Finding a crystal with a given minimum direct gap among crystals of four elements

This section searches 8 crystals of four elements for one with a minimum direct gap of 2.75 eV, to within 0.10 eV. Candidates are calculated one at a time with PBEsol in GPAW 26.7.0.

Earlier calculations provide the mean nearest-neighbour distance of each candidate, and the table below summarises them.

```
candidate            mean nearest-neighbour distance (Å)
KSc2CuO4 (C2/m)                                     1.99
BaSrHf2O6 (Imm2)                                    2.19
BaZrAl2O6 (R32)                                     2.00
Sr2ZrHfO6 (I4/m)                                    2.18
Al3SbAsP (Cm)                                       2.44
Cs2SrSnCl6 (P4/mmm)                                 3.00
Al3GaAs2P2 (Pmm2)                                   2.40
SrCdBiF (P4/nmm)                                    2.75
```

Earlier results for crystals of four elements indicate that a larger mean nearest-neighbour distance mostly goes together with a smaller minimum direct gap. The choice of candidates was based on this.

As a starting point, Al3GaAs2P2 is calculated, giving a minimum direct gap of 1.35 eV.

With the result too low, KSc2CuO4 is chosen next for its smaller mean nearest-neighbour distance of 1.99 Å. It gives 2.78 eV.

This crystal therefore meets the target of 2.75 eV, and no further candidates need to be examined.